This part of the data set records a search for the pressure that brings the volume per atom of LiAgO (half-Heusler) to 10.550 Å³, to within 0.090 Å³, using calculations with revPBE+D3(BJ) in Quantum ESPRESSO. Calculations in this data set can be run only at 0, 5, 10 and 20 GPa, and no intermediate settings are available.

A first calculation at 10 GPa returns 11.332 Å³. The value so far was too high, and since pressure lowers the volume per atom, the search moved to 20 GPa, which gave 10.588 Å³. As this lies within the tolerance of the target, the search ended at this point.